# Adjustment of share of Mo replaced by Ta to set the transverse speed of sound of Mo (bcc)

The aim was to find the share of Mo replaced by Ta at which the transverse speed of sound of Mo (bcc) reached 1.89 km/s, within 0.09 km/s. This was answered with PET-OMAD-S calculations in UPET. Runs were possible only at the following settings: 0, 25, 50, 75 and 100 %.

The first run, at 25 %, gave 2.62 km/s. The value was too high. With only one run, the direction was unknown, so a second run followed at 75 %, giving 1.49 km/s. The last two runs, joined by a straight line, met the target near 57 %. The next run used 50 %, as near as was available, and gave 1.94 km/s. This was close enough to 1.89 km/s, and the search was closed after three runs.